## Searching crystals of space group P4/mmm for a given entropy at 298 K

The aim is to find, among 14 crystals of space group P4/mmm, a crystal with an entropy at 298 K of 31.3 J/(K·mol of atoms) within 0.7 J/(K·mol of atoms). Candidates are calculated one after another with PET-OMAD-S in UPET.

For each candidate, the mean nearest-neighbour distance is already available from earlier calculations.

| candidate | mean nearest-neighbour distance (Å) |
|---|---|
| PdPt | 2.75 |
| Cd3SnS4 | 2.69 |
| TaRh | 2.77 |
| AuPt | 2.81 |
| NbAlIr2 | 2.63 |
| LaYS2 | 2.82 |
| Al2CuRh | 2.56 |
| RbKF2 | 2.74 |
| ZrAl | 2.98 |
| LuBi2ClO4 | 2.37 |
| Rb2IBr | 3.55 |
| MnFe | 2.42 |
| NbRh | 2.77 |
| CsRbF2 | 2.89 |

Earlier results for crystals of space group P4/mmm show that those with a larger mean nearest-neighbour distance mostly have a higher entropy at 298 K. This guides the choice of candidates.

1. We start with MnFe, which gives 26.2 J/(K·mol of atoms).
2. The result lies below the target. The next candidate therefore has a larger mean nearest-neighbour distance: Al2CuRh, at 2.56 Å, which gives 28.5 J/(K·mol of atoms).
3. A linear estimate based on the last two results points to a mean nearest-neighbour distance of about 2.73 Å, and RbKF2, the nearest remaining candidate at 2.74 Å, yields 38.2 J/(K·mol of atoms).
4. Next comes NbAlIr2, whose mean nearest-neighbour distance of 2.63 Å is closest to the linear estimate of 2.61 Å. Its result is 31.7 J/(K·mol of atoms).

This crystal is the one that was looked for, and the search ends here.